The task is to determine the biaxial strain in the (111) plane that brings the volume per atom of SrSnO3 (cubic perovskite) to 13.19 Å³ within 0.04 Å³. All runs use r2SCAN in VASP. Calculations can be carried out for -1.5, 0, +1.5 and +3 % only, and at no other setting.

At 0 %, the first result is 13.45 Å³.

Stretching a crystal usually gives it more volume. With the value too high, this points to −1.5 % as the next setting. Result: 13.20 Å³.

This satisfies the tolerance, so no further runs are needed. Total: two runs.